Target band gap 1.43 eV, tolerance 0.05 eV, among 8 crystals that contain cadmium. Calculations one candidate at a time, optB86b-vdW in VASP. The structures used here were first relaxed with HSE06.

The table gives the known mean atomic mass of each candidate.

```
candidate   structure  mean atomic mass (u)
Mg2Cd3Se5       I-4m2                  78.1
CdTe              R3m                 120.0
Mg2Cd3Te5       I-4m2                 102.4
MgCd2Te3           Pm                 105.3
Mg2Cd3S5        I-4m2                  54.6
Mg2CdSeS2      Cmc2_1                  50.7
CdP2           Pna2_1                  58.1
Cd2Ge2AsP3         C2                  67.2
```

Guide for the search: in crystals that contain cadmium, earlier results pair a higher mean atomic mass mostly with a smaller band gap.

Run 1: Mg2Cd3Se5. Result 1.18 eV. A lower mean atomic mass should raise the result. Candidate CdP2 (58.1 u) gives 1.40 eV. The target was 1.43 eV, and this crystal meets it. Search stopped after two runs.